### Required biaxial strain in its plane for a given minimum direct gap of InS (single layer)

I need the biaxial strain in its plane at which InS (single layer) has a minimum direct gap of 1.740 eV, with a tolerance of 0.020 eV. To find it I ran PBEsol calculations in GPAW 26.7.0 at several settings. My runs are limited to 0, +0.8, +1.6 and +2.4 %.

A first calculation at 0 % yields 2.035 eV.

The first run was at the end of the setting range, and its value was too high. With only one direction left, I moved to +0.8 %, which gave 1.890 eV.

From the last two runs, a linear estimate points to about +1.63 %, so I chose +1.6 % as the nearest available setting. It gives 1.749 eV.

With 1.749 eV at +1.6 %, the target of 1.740 eV is met.

The table below lists every run described above, in the order I made them.

```
strain (%)  minimum direct gap (eV)
0                             2.035
0.8                           1.890
1.6                           1.749
```